In this example we search 10 crystals that contain magnesium for one with a reflectance at 589 nm of 33.32 %, within 1.00 %. Each candidate's reflectance at 589 nm is calculated in turn with PBEsol in VASP.

Earlier calculations give the minimum direct gap for every candidate, as shown here.

```
candidate,minimum direct gap (eV)
MgSiAs2 (I-42d),1.061
Mg5CdO6 (P-6m2),1.740
Mg2InAgS4 (I-42m),1.631
Mg2PN3 (Cmc2_1),4.329
CaMg2PN (P4/mmm),0.248
MgSiP2 (I-42d),1.146
Mg5ZnO6 (P-6m2),2.831
MgBe3Ge4P8 (C2),0.991
Mg3BN3 (P4/mmm),0.366
MgPb2SeS2 (I4/mmm),1.061
```

We can use earlier results for crystals that contain magnesium here: those with a larger minimum direct gap mostly have a lower reflectance at 589 nm, so this guides the choice.

We begin with MgPb2SeS2, which gives a reflectance at 589 nm of 43.95 %.

That is too high, so we pick a crystal with a larger minimum direct gap: Mg2InAgS4, whose minimum direct gap is 1.631 eV. It gives 20.60 %.

If we draw a straight line through the last two results, the target falls at a minimum direct gap of roughly 1.320 eV. The closest remaining candidate is MgSiP2 (1.146 eV), which gives 32.77 %.

This is within the tolerance, so this crystal is the one we were looking for.